### Setting the in-plane Young's modulus of BN (single layer) by adjusting the share of N replaced by P

Question: at which share of N replaced by P does the in-plane Young's modulus of BN (single layer) reach 205.29 N/m, within 7.00 N/m? Calculations with PBEsol in Quantum ESPRESSO answer it. Calculations can be done at 0, 33.3, 66.7 and 100 % and at no other settings.

The first run, at 66.7 %, gives 163.60 N/m. This is below the target. With a single run the direction is unclear, so 100 % is tried next: 135.46 N/m. The last step moved away from the target, so the search turns to 33.3 %, on the other side. It gives 208.53 N/m. With this result inside the tolerance, the search is complete. An interpolation between runs gives about 35.7 % for exactly 205.29 N/m.